Locating a desired Debye temperature among crystals that contain antimony

Which of 8 crystals that contain antimony has a Debye temperature of 282 K, within 5 K? Candidates were calculated one after another with PBE in VASP 6.6.1.

Values of the volume per atom from earlier calculations are available for all candidates and are collected in the table below.

```
candidate   structure  volume per atom (Å³)
Al3SbP2          P3m1                  23.7
AlGa2Sb3        I-4m2                  30.1
GaInSbAs         Pmm2                  29.8
AlGaIn2Sb4        R3m                  33.3
Al3SbPN          P3m1                  19.4
Sb4Te3Se3        C2/m                  32.0
CaMg2Sb2        P-3m1                  28.9
Al4SbAs3         Amm2                  25.2
```

Earlier results for crystals that contain antimony show that those with a larger volume per atom mostly have a lower Debye temperature, and this trend guided the choice of candidates.

The first candidate, Al3SbP2, gives a Debye temperature of 408 K.

Being too high, the value calls for a larger volume per atom. For AlGa2Sb3, with 30.1 Å³, the result is 259 K.

Following the linear estimate of about 29.1 Å³ for the volume per atom, the next candidate was CaMg2Sb2 (28.9 Å³), which yields 280 K.

The search among crystals stopped here, with the sought crystal identified after three runs.